### Screening crystals of three elements for a wanted formation energy

The question for this entry: which of 10 crystals of three elements has a formation energy of −2.047 eV/atom, within 0.080 eV/atom? We calculate the formation energy with PBE in CP2K, one candidate at a time.

For each candidate, the volume per atom is known from earlier calculations and is given in the following table.

```
candidate           volume per atom (Å³)
MgZnO2 (P-4m2)                    12.517
HfTaO4 (Cmmm)                     12.200
AsPO5 (Cc)                        15.110
SrPd2As2 (P4/nmm)                 20.566
La4B2N5 (C2/m)                    15.220
NaInO (P4/mmm)                    17.798
Pd3PtSi4 (Pm)                     15.217
Pb2SeS (Pmm2)                     28.753
Ti3Bi4O12 (I4/mmm)                13.045
ScInO3 (R3c)                      12.671
```

A useful guide for crystals of three elements: in earlier results, a larger volume per atom mostly came with a higher formation energy. We choose candidates with this in mind. We start with NaInO, which gives −0.905 eV/atom. That is too high, so next we take a crystal with a smaller volume per atom: HfTaO4, whose volume per atom is 12.200 Å³. It gives −3.064 eV/atom. Drawing a straight line through the last two points, we expect the target near a volume per atom of 14.837 Å³. So we take AsPO5 (15.110 Å³) and get −1.309 eV/atom. The linear estimate says a volume per atom of about 13.886 Å³. We pick Ti3Bi4O12, whose volume per atom of 13.045 Å³ is the closest available, and obtain −2.031 eV/atom. This is close enough to the target of −2.047 eV/atom, and the search ends with this crystal after four runs.